At which biaxial strain in the (010) plane does the volume per atom of YGa9In2N12 (P1) reach 13.193 Å³, within 0.050 Å³? This is determined here through PBE calculations in the unnamed code. Only the settings -3, -1.5, 0, +1.5 and +3 % are accessible to the calculations.

The run at 0 % returns 12.940 Å³. At this stage the result is too low. It is known that stretching a crystal usually gives it more volume. The search therefore moves to +3 %, where the value is 13.439 Å³. From the last two runs, a linear estimate puts the target at approximately +1.5 %. The nearest setting that can be used is +1.5 %, which gives 13.187 Å³. The target of 13.193 Å³ is met at +1.5 %, with 13.187 Å³. The search took three runs.

The complete record of runs, in the order in which they were made, is as follows.

| strain (%) | volume per atom (Å³) |
|---|---|
| 0 | 12.940 |
| 3 | 13.439 |
| 1.5 | 13.187 |